Selection of a crystal by shear modulus from crystals of space group P6/mmm that contain nickel

Which of 10 crystals of space group P6/mmm that contain nickel comes to a shear modulus of 58.7 GPa, within 2.0 GPa, was determined through successive PET-OMat-S calculations in UPET 0.3.1, one candidate per run. The candidates and their formation energy, as known from earlier calculations, are set out below.

\begin{tabular}{lr}
\hline
candidate & formation energy (eV/atom) \\
\hline
La2Zn3Ni4Ge3 & -0.432 \\
GdCo3Ni2 & -0.155 \\
LaNi3Pb2 & -0.019 \\
CaHfNi10 & -0.189 \\
BaZrNi10 & -0.045 \\
FeNiSn2 & -0.118 \\
Ni6MoSi6 & -0.450 \\
In2Ni3Au & -0.050 \\
SmNi2Si3 & -0.611 \\
LaNi2Si3 & -0.603 \\
\hline
\end{tabular}

Among crystals of space group P6/mmm that contain nickel, a higher formation energy has in earlier results mostly gone with a lower shear modulus, which served as a guide in choosing the next candidate.

The initial candidate, Ni6MoSi6, has a calculated shear modulus of 103.0 GPa.

Since the value exceeds the target, the next candidate is LaNi3Pb2, whose formation energy is higher at −0.019 eV/atom. Its result is 33.1 GPa.

The straight line connecting the two most recent results reaches the target at a formation energy of about −0.177 eV/atom, so CaHfNi10, with −0.189 eV/atom, is calculated next. It gives 75.5 GPa.

A linear estimate from the two latest results places the target near a formation energy of −0.122 eV/atom. The nearest remaining crystal is FeNiSn2 (−0.118 eV/atom), which yields 47.0 GPa.

From the last two results, a linear estimate points to a formation energy of about −0.147 eV/atom. Among the crystals not yet calculated, GdCo3Ni2 lies nearest, at −0.155 eV/atom, and gives 58.3 GPa.

Its result meets the target of 58.7 GPa within the tolerance, which identifies it as the crystal sought.